For Si (Ia-3), runs with EDIP in LAMMPS search for the biaxial strain in the (001) plane that brings the mean nearest-neighbour distance to 2.3289 Å, within 0.0009 Å. At settings other than -1.5, 0, +1.5 and +3 %, no runs can be done.

The search begins at 0 %, with a result of 2.3232 Å.

So far the result is too low. Because stretching a crystal usually moves its atoms apart, the search turns to +1.5 %. The run there gives 2.3292 Å. The target of 2.3289 Å is met within the tolerance, and the search is complete after two runs.